Finding the right share of As replaced by Sb for a chosen entropy at 298 K in BAs (zinc blende)

At which share of As replaced by Sb does the entropy at 298 K of BAs (zinc blende) reach 18.1 J/(K·mol of atoms), within 0.3 J/(K·mol of atoms)? Calculations with PET-OMAD-S in UPET 0.3.1 can answer this. Runs were possible at a fixed set of settings only. These were 0, 33.3, 66.7, 83.3 and 100 %.

The search begins at 83.3 %, with a result of 20.9 J/(K·mol of atoms). The result is above the target. We need a second point to learn the direction. At 100 %, we get 21.5 J/(K·mol of atoms). A linear estimate puts the target at roughly 5 %. We try 0 %, the nearest setting, and get 16.3 J/(K·mol of atoms). A straight line through the last two runs hits the target at about 35 %. The nearest available setting is 33.3 %. It gives 18.3 J/(K·mol of atoms). The target is reached, and the search ends after four runs.

Below is a list of every run, from first to last.

| share replaced (%) | entropy at 298 K (J/(K·mol of atoms)) |
|---|---|
| 83.3 | 20.9 |
| 100 | 21.5 |
| 0 | 16.3 |
| 33.3 | 18.3 |